Crystals that contain lithium with a target effective hole mass: a computational search

To identify which of 10 crystals that contain lithium has an effective hole mass of 0.434 mₑ within 0.070 mₑ, we compute the effective hole mass of individual candidates sequentially with mBJ in VASP 6.6.1. Structural relaxation preceded the present calculations and was carried out with r2SCAN.

For each candidate, the minimum direct gap has been determined in earlier calculations. These values are collected below.

```
candidate            minimum direct gap (eV)
Li2SnO3 (Cmc2_1)                        3.95
LiNbO2 (P6_3/mmc)                       1.89
LiAg7O4 (R-3m)                          0.89
NaLiY2Te4 (Cm)                          1.48
Cs2LiScCl6 (R-3m)                       4.63
LiAl3As2Se2 (P-4m2)                     2.66
LiTa2AgSe6 (R3)                         1.07
LiNbO3 (R-3c)                           3.43
NaLiY2S4 (Cm)                           2.66
Li2BiSbO4 (Pmma)                        1.21
```

For crystals that contain lithium, prior data suggest that the minimum direct gap and the effective hole mass rise together: a larger minimum direct gap mostly coincides with a larger effective hole mass. This relation is used to guide the search. For the first candidate, LiAl3As2Se2, the calculation yields 0.578 mₑ. With the result too high, NaLiY2Te4 is selected for its smaller minimum direct gap (1.48 eV). Its calculated value is 0.385 mₑ. Its result meets the target of 0.434 mₑ, so this is the crystal that was looked for.